Longitudinal speed of sound across crystals that contain tungsten and the search for a target value

The question here is which of 13 crystals that contain tungsten has a longitudinal speed of sound of 4.589 km/s, within 0.090 km/s. The longitudinal speed of sound is calculated with r2SCAN in the unnamed code, one candidate at a time. For reference, these are the volumes per atom of the candidates, known from earlier calculations:

\begin{tabular}{lrr}
\hline
candidate & structure & volume per atom (Å³) \\
\hline
WMoO6 & Amm2 & 14.1 \\
W5Mo4 & P-3m1 & 15.8 \\
ThWB4 & Cmmm & 11.4 \\
ZrW3C4 & R-3m & 10.9 \\
Ti2NiW & P4/mmm & 14.7 \\
TaCuW2 & P4mm & 15.4 \\
WPb2 & P6\_422 & 22.1 \\
TaWMoP3 & P3m1 & 14.9 \\
WMoSi2Ge2 & P4/mmm & 14.2 \\
Nb2W2C3 & I4/mmm & 12.0 \\
WMoC & I-4m2 & 12.3 \\
WSn2 & P6\_422 & 19.4 \\
WMoGe & R3m & 15.9 \\
\hline
\end{tabular}

For crystals that contain tungsten, earlier results suggest that the volume per atom and the longitudinal speed of sound mostly move in opposite directions: a larger volume per atom tends to mean a lower longitudinal speed of sound. I chose the candidates with this in mind.

Starting with TaCuW2, the result was 4.878 km/s. The value is too high, so the next choice was WMoGe, whose volume per atom is larger at 15.9 Å³. It came out at 4.614 km/s. Since that is close enough to 4.589 km/s, this crystal is the one the search was meant to find, and the search ends after two runs.